We ask at which biaxial strain in the (110) plane the density of InSb (zinc blende) reaches 5.67 g/cm³, within 0.01 g/cm³, and answer with PBEsol calculations in VASP 6.6.1. Runs are available at -1, 0, +1 and +2 % and at no other setting.

Our first run uses +1 % and returns 5.59 g/cm³. With the value too low, the study turns to the side that the physics favours, because stretching a crystal usually lowers its density. It runs 0 % and obtains 5.66 g/cm³. The value is close enough to the target, so the search concludes after two runs.